At which biaxial strain in the (11-20) plane does the volume per atom of Al2In2As3P (R3m) reach 19.48 Å³, within 0.03 Å³? Calculations with PBEsol in VASP 6.6.1 answer this. Results can be obtained at -2.4, -1.6, -0.8 and 0 % only.

The search begins at −0.8 %, which gives 19.66 Å³. So far the value is too high. It is known that stretching a crystal usually gives it more volume. This points to −2.4 % as the next setting. The result is 19.40 Å³. The linear estimate from the last two runs is about −1.91 %. The next run uses the nearest available setting, −1.6 %, and gives 19.54 Å³. The target 19.48 Å³ is bracketed by two neighbouring settings, −2.4 % and −1.6 %. Both results lie outside the tolerance. So no setting is found. The closest is −1.6 %, which gives 19.54 Å³. Linear interpolation suggests about −1.94 %.

The table lists each run described above, in order.

| strain (%) | volume per atom (Å³) |
|---|---|
| −0.8 | 19.66 |
| −2.4 | 19.40 |
| −1.6 | 19.54 |